Reaching a chosen transverse strain in NiSi (Pnma) by adjusting the strain along [010] under uniaxial stress

At which strain along [010] under uniaxial stress does NiSi (Pnma) attain a transverse strain of −0.248 %, within 0.040 %? PET-MAD-S 1.6 calculations in UPET address this. Runs are available at -1, -0.5, +0.5 and +1 % and at no intermediate values.

Starting from −0.5 %, the result is 0.190 %.

The value so far is too high. Since a crystal that is stretched in one direction usually shrinks across it, the next run uses +1 % and gives −0.479 %.

Next comes +0.5 %, the setting closest to the linear estimate of about +0.48 %. It gives −0.253 %.

Agreement with the target of −0.248 % is within the tolerance, which concludes the search after three runs.